For 12 crystals that contain indium, the task is to find one whose formation energy equals -0.2640 eV/atom within 0.0600 eV/atom, by calculating the formation energy of single candidates in Quantum ESPRESSO 7.5 with PBEsol.

The table below lists the mean nearest-neighbour distance of the candidates, as determined in earlier calculations.

```
candidate   structure  mean nearest-neighbour distance (Å)
InNiAuPd         P3m1                                 2.64
La6ZnInC2      P4/mmm                                 2.78
NbInO4           P2/c                                 1.95
AlGaIn2Sb4         Cm                                 2.69
Ga2InCuO4       P-6m2                                 1.97
InSb        rock salt                                 3.02
Na3ScIn2S6       C2/m                                 2.67
Ga2InSbN2        Imm2                                 2.15
Ga5InSb5As       Pmm2                                 2.62
CrIn2O6         P-31m                                 1.91
GaInAs2            Cm                                 2.50
AgInTe2          P3m1                                 2.74
```

The choice of candidates is guided by earlier results for crystals that contain indium, in which a larger mean nearest-neighbour distance mostly goes with a higher formation energy. Ga2InCuO4 was calculated first and yielded -1.4526 eV/atom. As the last result is too low, GaInAs2, with a larger mean nearest-neighbour distance (2.50 Å), was calculated next and gave -0.2386 eV/atom. This crystal reproduces -0.2640 eV/atom within the tolerance and is therefore the one that was looked for.